Which of 12 crystals that contain ruthenium has a density of states near the Fermi level of 0.67 states/eV per atom, within 0.02 states/eV per atom? Density of states near the Fermi level is calculated for one candidate at a time with HSE06 in the unnamed code. Before the property calculations, each structure was relaxed with r2SCAN. Each candidate is listed with its known mean atomic mass.

```json
[
  {"candidate": "NiRu", "structure": "P4/nmm", "mean atomic mass (u)": 79.9},
  {"candidate": "AlGaRu2", "structure": "P4/mmm", "mean atomic mass (u)": 74.7},
  {"candidate": "Ru2SiGe3", "structure": "P3m1", "mean atomic mass (u)": 74.7},
  {"candidate": "Rh2Ru", "structure": "Immm", "mean atomic mass (u)": 102.3},
  {"candidate": "Al3NiIrRu", "structure": "P3m1", "mean atomic mass (u)": 72.2},
  {"candidate": "AlRu5", "structure": "P-6m2", "mean atomic mass (u)": 88.7},
  {"candidate": "ZrRu2Si2", "structure": "I4/mmm", "mean atomic mass (u)": 69.9},
  {"candidate": "Al3PtRu2", "structure": "Cmmm", "mean atomic mass (u)": 79.7},
  {"candidate": "TaRu3Si2", "structure": "P4/mmm", "mean atomic mass (u)": 90.1},
  {"candidate": "NbPtRu2", "structure": "P4/mmm", "mean atomic mass (u)": 122.5},
  {"candidate": "Ti3Ru2Mo", "structure": "P4/mmm", "mean atomic mass (u)": 73.6},
  {"candidate": "IrRu", "structure": "R-3m", "mean atomic mass (u)": 146.6}
]
```

For crystals that contain ruthenium, earlier results indicate that the density of states near the Fermi level is mostly higher where the mean atomic mass is higher. Candidates are selected accordingly.

Ru2SiGe3 is calculated first. Result: 0.35 states/eV per atom.

Since the value is below the target, Rh2Ru is chosen for its higher mean atomic mass (102.3 u). Result: 0.67 states/eV per atom.

The result matches 0.67 states/eV per atom, so this crystal is the one sought. The search ends after two runs.